I looked for the biaxial strain in the (0001) plane that brings the volume per atom of Y (hcp) to 33.71 Å³, within 0.04 Å³, using MEAM in LAMMPS 22 Jul 2025. Keep in mind that runs are only possible at 0, +0.5, +1 and +1.5 %, so the answer has to be one of those settings.

Starting at 0 %, the result is 33.17 Å³.

The value so far is too low. Since stretching a crystal usually gives it more volume, the next setting to try is +0.5 %, which gave 33.38 Å³.

The linear estimate from the last two runs is about +1.29 %. I used the nearest available setting, +1.5 %, and got 33.79 Å³.

The target lies between the results at +0.5 % and +1.5 %, so the next run is at +1 %, in between. It gives 33.58 Å³.

No setting hits the target here. +1 % and +1.5 % are neighbours, and 33.71 Å³ lies between their results, but neither lands within the tolerance. The closest is +1.5 %, with 33.79 Å³. A straight line between the two results reaches 33.71 Å³ at about +1.31 %.

Here are all the runs described above, in the order I ran them:

| strain (%) | volume per atom (Å³) |
|---|---|
| 0 | 33.17 |
| 0.5 | 33.38 |
| 1.5 | 33.79 |
| 1 | 33.58 |